The objective is to find, among 8 crystals with the rock-salt structure, a crystal whose elastic constant C11 is 216 GPa within 10 GPa. Each candidate is calculated separately with HSE06 in the unnamed code. The table below lists the volume per atom of each candidate, as known from earlier calculations.

```
candidate  volume per atom (Å³)
TaAs                      17.74
CeS                       21.81
TaN                       10.51
ZnS                       16.37
HgS                       20.89
LaS                       25.11
YS                        20.83
BaS                       32.90
```

Within crystals with the rock-salt structure, earlier results show a lower elastic constant C11 for most of those with a larger volume per atom. This serves as a guide in choosing among the candidates.

The search begins with BaS. Its elastic constant C11 is calculated as 96 GPa. To raise the result, the next crystal has a smaller volume per atom: LaS, at 25.11 Å³. Its calculation gives 212 GPa. The crystal sought has thus been found after two runs.